For ZnSiN2 (P3m1), the pressure giving a band gap of 0.663 eV, to within 0.008 eV, was sought through a series of calculations with PBE in FLEUR MaX-R8.1. The runs were restricted to the following settings: 0, 1.5, 3, 4.5 and 6 GPa.

Starting at 3 GPa, the calculation returned 0.706 eV. The result was too high, and by itself it could not show the direction to take. A run at 4.5 GPa followed and gave 0.745 eV. A linear estimate from the last two runs gave about 1.3 GPa, and the calculation was therefore made at 1.5 GPa, the nearest setting, yielding 0.666 eV. This was within the tolerance, and the search ended.

The table below gives every run described above, in the order of execution.

| pressure (GPa) | band gap (eV) |
|---|---|
| 3 | 0.706 |
| 4.5 | 0.745 |
| 1.5 | 0.666 |